Task: search 13 silicon-doped crystals that contain copper for a change in volume per atom of -0.534 % within 0.050 %, running PET-OMat-S in UPET 0.3.1 for one candidate at a time. From earlier calculations, the candidates have the following values of distance to the site's neighbours.

```
candidate	crystal structure	defect	mean distance to neighbours (Å)
Cu2ZnSnSe4	I-4	Si-doped, cell of 32 atoms	2.357
Al2CuRu	P4/mmm	Si-doped, cell of 32 atoms	2.535
Al4CuRu	I422	Si-doped, cell of 24 atoms	2.964
Al4NiCu	P3m1	Si-doped, cell of 24 atoms	2.353
AlInCu2O4	P-3m1	Si-doped, cell of 32 atoms	1.890
Al4CuPt	I422	Si-doped, cell of 24 atoms	2.989
AlCuO2	R-3m	Si-doped, cell of 28 atoms	1.821
Al2CoCu	P4/mmm	Si-doped, cell of 32 atoms	2.675
ZnCu2GeS4	I-4	Si-doped, cell of 32 atoms	2.173
AlCuS2	I-42d	Si-doped, cell of 32 atoms	2.192
Cu3SbS4	I-42m	Si-doped, cell of 32 atoms	2.180
GaInCu2O4	P-3m1	Si-doped, cell of 32 atoms	1.882
GaInCu2Se4	I-4	Si-doped, cell of 32 atoms	2.369
```

Use the trend found earlier for silicon-doped crystals that contain copper: a larger distance to the site's neighbours mostly means a larger change in volume per atom. The search begins with Si-doped Cu3SbS4, giving -2.848 %. Too low, so the next pick has a larger distance to the site's neighbours: Si-doped Al4CuRu, 2.964 Å, giving -0.450 %. To bring the value down, we choose a smaller distance to the site's neighbours. Si-doped Al2CuRu has 2.535 Å and gives -0.342 %. Against the rule of thumb, Si-doped Al2CuRu lands further from the target. Clearly distance to the site's neighbours alone does not decide, and we continue. Since the value is too high, Si-doped GaInCu2Se4 follows, its distance to the site's neighbours being smaller at 2.369 Å. It yields -0.129 %. The result for Si-doped GaInCu2Se4 moved away from the target, against the rule of thumb, so distance to the site's neighbours is not all that counts. The search goes on. Since the value is too high, Si-doped AlCuS2 follows, its distance to the site's neighbours being smaller at 2.192 Å. It yields -0.661 %. Since the value is too low, Si-doped Al4NiCu follows, its distance to the site's neighbours being larger at 2.353 Å. It yields -0.511 %. This is the crystal sought, found after six runs.